Goal: find among 11 crystals that contain lead a crystal whose maximum zone-centre phonon frequency without LO shift is 762 cm⁻¹, within 20 cm⁻¹. Each candidate was calculated separately with MACE-MPA-0 in MACE. Each candidate's volume per atom had been calculated earlier. These values are given below.

\begin{tabular}{lr}
\hline
candidate & volume per atom (Å³) \\
\hline
Sr2Pb2As3Cl3 (Cm) & 30.361 \\
Sc2ZrPbO6 (R32) & 13.152 \\
NaPb3 (Cu3Au type) & 29.828 \\
Si3Ge4Pb (P-4m2) & 23.873 \\
Ba10Al10InPb (Pmm2) & 32.855 \\
SiGePbN4 (Pm) & 13.867 \\
TiTa2RuPb4O12 (I4/mmm) & 13.325 \\
SnPbBi2O6 (R32) & 17.543 \\
SrZr2PbO6 (I-42m) & 14.529 \\
BaHf2PbO6 (Pm) & 14.768 \\
ZnCu2PbSe4 (I-42m) & 24.740 \\
\hline
\end{tabular}

Earlier results had shown that, for crystals that contain lead, the volume per atom and maximum zone-centre phonon frequency without LO shift mostly move in opposite directions, a larger volume per atom going with a lower maximum zone-centre phonon frequency without LO shift. This informed the choice.

First calculated was Si3Ge4Pb, with a maximum zone-centre phonon frequency without LO shift of 305 cm⁻¹. Too low. The next candidate, TiTa2RuPb4O12, had a smaller volume per atom of 13.325 Å³ and came out at 800 cm⁻¹. A straight line through the last two results put the target at a volume per atom of about 14.135 Å³. The nearest remaining candidate was SiGePbN4 (13.867 Å³), which gave 791 cm⁻¹. This was too high, so a crystal with a larger volume per atom came next: BaHf2PbO6, whose volume per atom is 14.768 Å³. It gave 744 cm⁻¹. The result was within the tolerance, and the search ended with this crystal.